Goal: find which of 13 crystals that contain arsenic has a minimum direct gap of 3.293 eV, within 0.200 eV. We calculate the minimum direct gap one candidate at a time with LDA in SIESTA 5.4.2. The structures come from an earlier relaxation with PBEsol, a different method from the one used here. Each candidate comes with a known mean atomic mass, as follows:

| candidate | structure | mean atomic mass (u) |
|---|---|---|
| Al3Ga2As4N | I-4m2 | 53.4 |
| NaLiAsPN4 | I-4 | 24.0 |
| Al2GaIn2As5 | Cm | 72.8 |
| Ca2As2O7 | C2/m | 31.1 |
| Al3In2SbAs4 | R3m | 73.2 |
| Ca5As3H | P6_3/mcm | 47.4 |
| GaAs3N4 | P3m1 | 43.8 |
| AlGaInAs3 | Imm2 | 72.7 |
| Ga6SbAsP4 | Pm | 61.6 |
| NaZnAs | P4/nmm | 54.4 |
| Al2GaBAs4 | P-42m | 54.3 |
| Li3AsO4 | Pmn2_1 | 20.0 |
| Al7As2P3N2 | Imm2 | 32.8 |

Within crystals that contain arsenic, earlier results show that a higher mean atomic mass mostly means a smaller minimum direct gap. The search relies on this rule for these crystals only. Starting candidate GaAs3N4. Result: 0.520 eV. That is too low, so we move to a crystal with a lower mean atomic mass: Li3AsO4, at 20.0 u. It gives 4.189 eV. The linear estimate from the last two results points to a mean atomic mass near 25.8 u. The closest remaining candidate is NaLiAsPN4, at 24.0 u. Result: 4.144 eV. We need a lower value and turn to Al7As2P3N2, with a higher mean atomic mass of 32.8 u. It returns 0.331 eV. Linear estimate: a mean atomic mass of about 26.0 u. Nearest remaining candidate: Ca2As2O7 (31.1 u). Result: 3.262 eV. This crystal is the one the search looks for, so it stops here.